Which of 12 crystals of the CdI2 type has an elastic constant C12 of 163 GPa, within 5 GPa? I calculate the elastic constant C12 with PET-OMAD-S in UPET 0.3.1, one candidate at a time. Before starting, I list the formation energy of the candidates, which earlier calculations have already provided.

| candidate | formation energy (eV/atom) |
|---|---|
| Ta2Mo | -0.103 |
| V2C | -0.562 |
| NbRe2 | -0.031 |
| LiAu2 | -0.301 |
| Al2Mo | -0.151 |
| SrPb2 | -0.390 |
| LiCu2 | 0.017 |
| CaGe2 | -0.512 |
| PdTe2 | -0.339 |
| CaSi2 | -0.408 |
| Ta2C | -0.649 |
| NbMo2 | -0.071 |

In earlier results for crystals of the CdI2 type, the formation energy and the elastic constant C12 mostly rise together: a higher formation energy usually means a higher elastic constant C12. I let this guide the search.

1. My first calculation is for Ta2C, which gives 117 GPa.
2. I need a higher value, so I go to a crystal with a higher formation energy. For CaGe2, with -0.512 eV/atom, I get 39 GPa.
3. The rule of thumb fails for CaGe2, whose result moved away from the target. Clearly formation energy does not decide everything. I continue. Since the value is too low, I move to NbMo2, whose formation energy is higher at -0.071 eV/atom. The result is 166 GPa.

This is the crystal I was after, which ends the search.